**Search for the pressure that gives Se2C (Pa-3) the wanted band gap**

At which pressure does the band gap of Se2C (Pa-3) reach 3.428 eV, within 0.070 eV? This was determined with DD-r2SCANH calculations in VASP. Structural relaxation had been carried out separately with r2SCAN+rVV10, prior to the calculations reported here. Runs are restricted to 0, 1.5, 3 and 6 GPa.

At 0 GPa, the initial value is 4.150 eV. The first run was made at one end of the available range, and its result was too high. Only settings on one side of it therefore remain, and the next run uses 3 GPa, which gives 3.200 eV.

Somewhere between 0 GPa and 3 GPa the target must be reached, and a run at 1.5 GPa gives 3.563 eV. No available setting meets the target. Between the neighbouring settings 1.5 GPa and 3 GPa the results bracket 3.428 eV, but both lie outside the tolerance. Linear interpolation gives about 2.1 GPa for the target, and the closest result is that of 1.5 GPa, at 3.563 eV.

The table below collects every run from the preceding text, in the order of execution.

\begin{tabular}{lr}
\hline
pressure (GPa) & band gap (eV) \\
\hline
0 & 4.150 \\
3 & 3.200 \\
1.5 & 3.563 \\
\hline
\end{tabular}